**Worked exercise: searching crystals of four elements for a given minimum direct gap**

There are 13 candidates, all of them crystals of four elements. We want one with a minimum direct gap of 2.1 eV, accurate to 0.1 eV. The calculations use PBE+D3(BJ), run in SIESTA. The geometries used here come from an earlier relaxation with PBE. For all candidates, the mean atomic mass is known in advance. The values are as follows.

```json
[
  {"candidate": "MgH2SeO5 (C2/c)", "mean atomic mass (u)": 21},
  {"candidate": "Cd7Te2Se2S3 (Imm2)", "mean atomic mass (u)": 93},
  {"candidate": "Ca4LiGaAs4 (Cm)", "mean atomic mass (u)": 54},
  {"candidate": "Al4SbAsP2 (Cm)", "mean atomic mass (u)": 46},
  {"candidate": "AlGa2As2P (P3m1)", "mean atomic mass (u)": 58},
  {"candidate": "La3AgSiS7 (P6_3)", "mean atomic mass (u)": 65},
  {"candidate": "AlGa2B2P5 (R3m)", "mean atomic mass (u)": 34},
  {"candidate": "Si2Ge3SnN8 (Pm)", "mean atomic mass (u)": 36},
  {"candidate": "Zn4CdTeS4 (R3m)", "mean atomic mass (u)": 63},
  {"candidate": "MgAlInO4 (R3m)", "mean atomic mass (u)": 33},
  {"candidate": "Al3GaAs3P (R3m)", "mean atomic mass (u)": 51},
  {"candidate": "Zn2Cd5HgSe8 (P3m1)", "mean atomic mass (u)": 95},
  {"candidate": "Al4InAs2P3 (R3m)", "mean atomic mass (u)": 47}
]
```

We can use a trend found in earlier results for crystals of four elements. In these crystals, the minimum direct gap is mostly smaller where the mean atomic mass is higher. That guides our choice.

The search begins with Al4InAs2P3, which gives 1.8 eV. That value is too low. A lower mean atomic mass should help, so we try Al4SbAsP2 (46 u). The result is 0.9 eV. For Al4SbAsP2, the value went the wrong way. So the mean atomic mass does not fully determine the outcome. The search goes on. We are below the target. We therefore move to a lower mean atomic mass. The candidate MgAlInO4 has 33 u and gives 2.6 eV. A straight line through the last two results puts the target at a mean atomic mass of about 37 u. Of the remaining crystals, Si2Ge3SnN8 comes nearest, with 36 u. It gives 2.1 eV. The tolerance is met. We have found the crystal after four runs.